### The biaxial strain in the (0001) plane at which Cd2TeSe (P3m1) reaches the wanted strain normal to the plane

The question was which biaxial strain in the (0001) plane brings the strain normal to the plane of Cd2TeSe (P3m1) to −1.094 %, give or take 0.200 %. I answered it with PET-OMat-S runs in UPET. The calculations can only be done at -3, -1.5, +1.5 and +3 %, so those are the values to pick from.

I started at −3 %. That gave 2.442 %. The value is too high. From physics, a crystal that is stretched in a plane usually gets thinner across it. So the next run uses +1.5 %. The result is −1.124 %. So +1.5 % does it, with −1.124 %. In total I needed two runs.